# Minimum direct gap target across crystals that contain aluminium

Target: minimum direct gap of 3.1 eV, tolerance 0.2 eV, among 8 crystals that contain aluminium. Minimum direct gap is computed per candidate, using HSE06@PBE in GPAW. These calculations start from structures relaxed with PBE. The table lists the known mean atomic mass of each candidate.

```
candidate          mean atomic mass (u)
Al2Ga2AsP3 (Fmm2)                  45.2
Al3BN4 (Pm)                        18.5
Al3BAs4 (P-4m2)                    48.9
AlAgMo2O8 (P2)                     37.9
AlInS3 (R-3)                       47.6
AlN (NiAs type)                    20.5
AlGa3Se6 (Cm)                      71.0
Y3AlO6 (R3)                        39.0
```

The choice follows a trend seen before in crystals that contain aluminium. A higher mean atomic mass there mostly means a smaller minimum direct gap. Y3AlO6 is run first and gives 6.4 eV. This is too high, so a crystal with a higher mean atomic mass comes next: AlGa3Se6, whose mean atomic mass is 71.0 u. It gives 1.3 eV. This lies below the target. A crystal with a lower mean atomic mass is tried next: Al3BAs4, at 48.9 u. The result is 1.6 eV. Result too low. Next candidate Al2Ga2AsP3, mean atomic mass 45.2 u, lower than before. Result 2.3 eV. Search closed without a match. From the results so far and the selection rule, the wanted crystal should have a mean atomic mass between 39.0 u and 45.2 u, but none of the untried candidates falls in that range. Closest result: 2.3 eV for Al2Ga2AsP3.